**Crystals of two elements with a prescribed density**

This entry seeks, among 11 crystals of two elements, one with a density of 2.0 g/cm³, within 0.3 g/cm³. The density is calculated for one candidate at a time with PBEsol in VASP 6.6.1. For every candidate the mean atomic mass is already available:

```
candidate    structure  mean atomic mass (u)
SnO2              C2/c                  50.2
Bi2Se         I4_1/amd                 165.6
Cu7W             Fm-3m                  78.6
CaSi2           rutile                  32.1
TiFe2         P6_3/mmc                  53.2
Cu3Pb             Pmmn                  99.5
Na3N          P6_3/mmc                  20.7
Si3Sn             R-3m                  50.7
BaSi2           P4_332                  64.5
Li2La      cubic Laves                  50.9
Ni3Cu             Cmmm                  59.9
```

Earlier results for crystals of two elements show that those with a higher mean atomic mass mostly have a higher density. This guides the choice among the candidates.

A first calculation, for TiFe2, yields 7.5 g/cm³.

With the result too high, Na3N is chosen for its lower mean atomic mass of 20.7 u. It returns 2.1 g/cm³.

Here the crystal that was looked for is found, and no further candidates are needed.